Search for the strain along [0001] under uniaxial stress at which LaLuO3 (P3m1) reaches a set volume per atom

The question is at which strain along [0001] under uniaxial stress the volume per atom of LaLuO3 (P3m1) reaches 14.75 Å³, within 0.01 Å³. I answer it with PBE calculations in Quantum ESPRESSO. I can run the calculations only at the following settings: -1.6, -0.8, 0, +0.8 and +1.6 %.

I start at 0 %. The result is 14.64 Å³. The result so far is too low. Since stretching a crystal usually gives it more volume, I move to +1.6 %, which gives 14.77 Å³.

The results at 0 % and +1.6 % bracket the target. Next I take +0.8 %, between the two, with a result of 14.71 Å³. I stop here with no setting inside the tolerance. The results for the adjacent settings +0.8 % and +1.6 % lie on either side of 14.75 Å³. Of these, +1.6 % comes closer, at 14.77 Å³. Interpolating linearly between them, I would expect the target at about +1.33 %.